The search for a given band gap among crystals that contain bismuth

Among 12 crystals that contain bismuth, one with a band gap of 1.1 eV within 0.2 eV is sought. Candidates are calculated one after the other with HSE06 using VASP 6.6.1. Structural relaxation had been carried out beforehand with PBE, and the resulting structures were used without further change. For all candidates, the mean atomic mass is known in advance and is given below.

| candidate | mean atomic mass (u) |
|---|---|
| LaAl2BiO6 (R32) | 50 |
| Ba2TaBiO6 (Fm-3m) | 76 |
| CuBiTe2 (P3m1) | 132 |
| PbBiClO2 (Cmcm) | 97 |
| NaTi2BiO6 (P4mm) | 42 |
| In2Ag3BiO6 (C2/m) | 72 |
| Y2NbBiO7 (Imma) | 54 |
| ZnBi2O6 (Pmn2_1) | 64 |
| LaFe2BiO6 (R3) | 56 |
| Al3GaBi2Sb2 (C2) | 102 |
| BaNaTiBiO6 (F-43m) | 51 |
| GaBi (zinc blende) | 139 |

As earlier results for crystals that contain bismuth show, those with a higher mean atomic mass mostly have a smaller band gap, and this relationship informs the order in which candidates are examined. The calculation for NaTi2BiO6, taken first, gives 4.1 eV. The result is above the target, which points to a crystal with a higher mean atomic mass. For Al3GaBi2Sb2, with a mean atomic mass of 102 u, the value obtained is 0.5 eV. A linear estimate from the last two results puts the target near a mean atomic mass of 92 u. The closest remaining candidate is PbBiClO2 (97 u), which yields 3.1 eV. After three runs, the search ends without a match. The results so far, read together with the rule that guided the search, place the wanted crystal at a mean atomic mass between 97 u and 102 u. However, none of the remaining candidates falls within this interval. The closest result was that of Al3GaBi2Sb2, at 0.5 eV, against a target of 1.1 eV.